### A screen of crystals that contain barium by elastic constant C44

The task is to find, among 10 crystals that contain barium, one with an elastic constant C44 of 37.6 GPa, to within 2.0 GPa. Each candidate is calculated separately with SevenNet-l3i5 in SevenNet 0.13.0.

The table below lists the mean nearest-neighbour distance of each candidate, taken from earlier calculations.

| candidate | structure | mean nearest-neighbour distance (Å) |
|---|---|---|
| Ba2CeNbO6 | P4/mmm | 2.27 |
| Ba2ZrNbO6 | Fm-3m | 2.25 |
| BaZn4Si3 | P4/mmm | 2.66 |
| BaSrIN | R3m | 2.93 |
| BaSc2Si2O8 | P-3 | 1.78 |
| BaAlGaO3F2 | P-62c | 1.96 |
| BaPt2Se3 | P4_12_12 | 2.60 |
| BaCoNiAs2 | I-4m2 | 2.57 |
| BaFe2AsP | I4mm | 2.46 |
| Ba2TiPbO6 | Fm-3m | 2.20 |

For crystals that contain barium, previous results suggest a simple guide: where the mean nearest-neighbour distance is larger, the elastic constant C44 is mostly lower. The candidates are picked with this in mind.

We begin with BaSrIN. Its elastic constant C44 comes out as 15.3 GPa.

That is too low, so the next candidate has a smaller mean nearest-neighbour distance: BaCoNiAs2, with 2.57 Å. It gives 20.9 GPa.

The value is too low. A smaller mean nearest-neighbour distance should help, so Ba2CeNbO6 (2.27 Å) is next. Its result is 46.8 GPa.

A linear estimate through the last two results gives a mean nearest-neighbour distance of about 2.38 Å. Next is BaFe2AsP, with 2.46 Å, the closest among the remaining candidates. The result is 35.4 GPa.

The search stops here without a result. Applied to the results so far, the rule used in this search narrows the mean nearest-neighbour distance of the wanted crystal to the interval from 2.27 Å to 2.46 Å. No untried candidate lies in that interval. The closest computed value is 35.4 GPa, which is that of BaFe2AsP.